For BaTe (rock salt), the biaxial strain in the (001) plane required for a volume per atom of 43.72 Å³ within 0.20 Å³ is located by successive MACE-MPA-0 runs in MACE 0.3.16. Calculations are available only at the following settings: -2, -1, 0, +1 and +2 %.

At -2 %, the initial calculation yields 42.87 Å³. It is known that stretching a crystal usually gives it more volume. As the value so far is too low, the search moves to -1 %, which gives 43.64 Å³. This agrees with the target within the tolerance. The search ends after two runs.